### Selection of a crystal with a target volume per atom from crystals of space group Cmmm

Calculations with PBE in VASP 6.6.1 are used to identify which of 12 crystals of space group Cmmm has a volume per atom of 19.9 Å³, within 0.5 Å³. The candidates are treated one at a time. For all candidates, the mean atomic mass is available beforehand. The values are as follows.

| candidate | mean atomic mass (u) |
|---|---|
| Cs4HI2F | 101 |
| CaZn3Pd2 | 75 |
| Pr5In11Ni6 | 105 |
| Lu2Ni3B6 | 54 |
| La2Fe3C6 | 47 |
| GdGa2Ni | 89 |
| Zr2InCdNi | 94 |
| VMo | 73 |
| DyMnSi3 | 60 |
| La2TiAl3O9 | 37 |
| MgAg3 | 87 |
| SmNiGe3 | 85 |

Earlier results for crystals of space group Cmmm show that those with a higher mean atomic mass mostly have a larger volume per atom. This guides the choice of candidates. A first calculation for GdGa2Ni yields 18.6 Å³. Since the value is too low, a candidate with a higher mean atomic mass follows, namely Zr2InCdNi with 94 u. The calculation gives 20.0 Å³. The search is complete, since this crystal meets the target, 19.9 Å³.